The ionisation energy of 11 films with (10-10) faces is to be calculated with PBEsol in VASP, one candidate at a time, until one meets 4.0 eV within 0.1 eV. The crystal structures used here had been relaxed beforehand with a different method, PBE.

The candidates and their band gaps, known from earlier calculations, are listed below.

```
candidate          crystal structure    film  band gap (eV)
MgS(10-10)                    P6_3mc   3.5 Å          1.117
CdS(10-10)                    P6_3mc  10.9 Å          1.133
CuCl(10-10)                 wurtzite  16.6 Å          0.862
BaLiBi(10-10)                  P-62m  21.8 Å          0.416
K2Si2Pb2O7(10-10)                P-3  14.9 Å          3.070
Cs2BrCl(10-10)                  R-3m   4.4 Å          3.436
BN(10-10)                   wurtzite  13.3 Å          3.771
ScAl2N3(10-10)                 P-3m1   9.1 Å          1.395
LaCl3(10-10)                  P6_3/m  13.2 Å          3.736
HgSe(10-10)                   P3_221  12.4 Å          1.274
Sc2AlN3(10-10)                 P-3m1   8.1 Å          0.762
```

For films with (10-10) faces, earlier results indicate that the ionisation energy is mostly higher where the band gap is larger, and the search made use of this. For the first candidate, ScAl2N3(10-10), the calculation gives 4.2 eV. The result is above the target, so HgSe(10-10), with a smaller band gap of 1.274 eV, is calculated next and gives 5.7 eV. Against the rule of thumb, the step to HgSe(10-10) moved the result away from the target. The band gap is therefore not all that matters, and we carry on. Since the result lies above the target, we turn to a crystal with a smaller band gap, namely BaLiBi(10-10) (0.416 eV), which yields 2.6 eV. A straight line through the last two results puts the target at a band gap of about 0.803 eV. Of the remaining candidates, Sc2AlN3(10-10) comes closest (0.762 eV), and it gives 4.0 eV. The search thus ends with this crystal as the one that was sought.